## A screen of films with (100) faces for a chosen electron affinity

To find a crystal among 13 films with (100) faces with an electron affinity of 3.049 eV to within 0.080 eV, sequential LAK calculations were carried out in VASP. The calculations were carried out on structures relaxed with PBEsol. For each candidate, the band gap had been obtained in earlier calculations. These values are shown below.

| candidate | crystal structure | film | band gap (eV) |
|---|---|---|---|
| NaZnP(100) | P4/nmm | 12.0 Å | 1.4 |
| Mg3ZnSnO5(100) | – | 9 Å, Sn at the surface | 1.1 |
| GaInAs2(100) | Pmn2_1 | 6.2 Å | 0.8 |
| Al3BiAs2(100) | I-4m2 | 10.4 Å | 0.5 |
| Hf2SeO3(100) | – | 10 Å, Se at the surface | 1.3 |
| NaNO2(100) | Imm2 | 8.9 Å | 2.7 |
| AlGa2SbAs2(100) | Imm2 | 8.3 Å | 1.1 |
| Ge2Sb2Te5(100) | P-1 | 10.2 Å | 0.2 |
| SiO2(100) | rutile | 12.6 Å | 5.6 |
| AlB2N3(100) | I-4m2 | 8.1 Å | 1.8 |
| Be4CdSe5(100) | I-4m2 | 7.4 Å | 2.3 |
| Ga2InSb2P(100) | I-4m2 | 8.5 Å | 0.5 |
| Mg2Ge3O8(100) | – | 10 Å, Mg at the surface | 4.0 |

Among films with (100) faces, a larger band gap had mostly gone with a smaller electron affinity in earlier results, and this was used to select the next candidate. We began with Al3BiAs2(100), which gave 4.209 eV. The result exceeded the target, so a candidate with a larger band gap was calculated next. For NaNO2(100), with 2.7 eV, the result was 3.048 eV. The search among crystals ended here, as this candidate matched the target within the tolerance.